This section searches 8 crystals of four elements for a band gap of 0.932 eV ± 0.200 eV. Calculations use r2SCAN in GPAW, one candidate at a time. Input structures: relaxed with PBEsol.

The following table lists the known mean atomic mass of each candidate.

<table>
<tr><th>candidate</th><th>mean atomic mass (u)</th></tr>
<tr><td>MgAlGaO4 (Imma)</td><td>26</td></tr>
<tr><td>Al2Ga2SbP3 (Pm)</td><td>51</td></tr>
<tr><td>Hf5TiC2N4 (P-3m1)</td><td>85</td></tr>
<tr><td>Ti2GaTlS6 (Pmm2)</td><td>56</td></tr>
<tr><td>KNaTa2O6 (Amm2)</td><td>52</td></tr>
<tr><td>LuAl2GaO6 (R3)</td><td>39</td></tr>
<tr><td>ZnHgSeS (P3m1)</td><td>94</td></tr>
<tr><td>FeCo2NiB4 (Pm)</td><td>34</td></tr>
</table>

The choice of the next candidate follows a trend seen in earlier results for crystals of four elements: a higher mean atomic mass mostly comes with a smaller band gap.

1. For MgAlGaO4, the first candidate, the calculation gives 4.779 eV.
2. Too high. Next candidate with a higher mean atomic mass: Hf5TiC2N4 (85 u), result 0.000 eV.
3. Too low. Next candidate with a lower mean atomic mass: Ti2GaTlS6 (56 u), result 0.891 eV.

The result matches 0.932 eV, so this crystal is the one sought. The search ends after three runs.